For K4CdP2 (R-3m), the strain along [0001] under uniaxial stress is varied until the band gap comes to 2.99 eV within 0.01 eV, with each run calculated by GLLB-SC in GPAW. Relaxation of the structures had been done with LDA before this step. We can run the calculations at 0, +1, +2 and +3 %, and at no other settings.

At 0 %, the first result is 3.05 eV. Starting from an end setting gave a result that is too high. The search therefore proceeds in the one direction left open, to +2 %, where the result is 2.99 eV. Being within the tolerance, this result concludes the search.